### Locating a crystal with a chosen ionisation energy among films that contain phosphorus

Using PBE in the unnamed plane-wave code, we went through 12 films that contain phosphorus one candidate at a time, looking for one with an ionisation energy of 4.3 eV, within 0.1 eV. The band gap of each candidate is known from earlier calculations and is listed below.

```
candidate             crystal structure                     film  band gap (eV)
Al2SbP(110)                           –   8 Å, Sb at the surface          0.172
AlB2P3(110)                      Cmc2_1                    5.2 Å          0.917
Al3In3Sb2AsP3(10-10)               P31m                   12.6 Å          0.676
In4P3N(11-20)                       R3m                   10.2 Å          0.531
Ga2SbP(11-20)                       R3m                    6.2 Å          0.188
AlGa2SbP2(010)                        –  12 Å, Sb at the surface          0.207
AlBPN(11-20)                       P3m1                   11.1 Å          1.513
AlP(110)                    zinc blende                   11.7 Å          1.298
Ba3P4(010)                         Fdd2                    4.6 Å          1.000
In4As2PN(010)                        Cm                   10.3 Å          0.494
AlGa2P3(010)                       Imm2                   17.5 Å          1.137
Ga5As4P(11-20)                      R3m                    4.0 Å          1.593
```

We are guided by earlier results for films that contain phosphorus, in which a larger band gap mostly came with a higher ionisation energy. First in line is Ga2SbP(11-20). Its ionisation energy is 4.9 eV. The value lies above the target, so we move to Al2SbP(110), whose smaller band gap of 0.172 eV should help. It gives 4.3 eV. This is close enough to 4.3 eV to satisfy the tolerance, and we take this crystal as the result.